### Selecting crystals of 5 elements by their volume per atom

We looked for a volume per atom of 34.271 Å³, within 0.900 Å³, among 12 crystals of 5 elements. One candidate at a time was calculated with PBE in VASP 6.6.1. The candidates and their known mean atomic mass are listed below.

```
candidate      structure  mean atomic mass (u)
BaCaZrSnO6         F-43m                    48
LaDyRu6BC3         P-6m2                    80
BaSrMgWO6          F-43m                    53
MgZn2CdSe2S2       P-42m                    61
Sc2AlGaIn2N6        Pmm2                    42
Zn4Cd2SnPbTe8         Pm                   115
BaCaYSbO6          F-43m                    48
YScTaNbO8             C2                    45
Ga3InBiSb2P           Cm                   101
Cs2InBiBrCl5        I4mm                    85
MnZnGaCoN           Pmmm                    53
Al2GaInSb2As2       Fmm2                    79
```

In earlier results for crystals of 5 elements, crystals whose mean atomic mass is higher mostly have a larger volume per atom. We rely on this trend when selecting candidates.

We started with BaSrMgWO6, which gave 13.299 Å³.

Since the value was below the target, we chose a crystal with a higher mean atomic mass. The choice was Ga3InBiSb2P, at 101 u, which gave 29.822 Å³.

The last two results define a straight line that reaches the target at a mean atomic mass of about 114 u. The nearest remaining candidate, Zn4Cd2SnPbTe8 with 115 u, gave 33.856 Å³.

It is therefore the crystal that was looked for. The search required three runs.